**Si3GeO8 (P3): adjusting pressure to obtain a required minimum direct gap**

At which pressure does the minimum direct gap of Si3GeO8 (P3) reach 4.832 eV, within 0.010 eV? This is determined here through PBEsol calculations in Quantum ESPRESSO. The admissible settings are limited to 0, 1.5, 3 and 6 GPa.

The search begins at 0 GPa, which gives 4.760 eV. An extreme setting was used for the first run, and the resulting value fell short of the target. The remaining settings all lie on one side of it. Of these, 3 GPa came next and gave 4.897 eV. From the last two runs, a linear estimate puts the target at approximately 1.6 GPa. The nearest setting that can be used is 1.5 GPa, which gives 4.838 eV. This meets the target within the tolerance. The search concludes after three runs.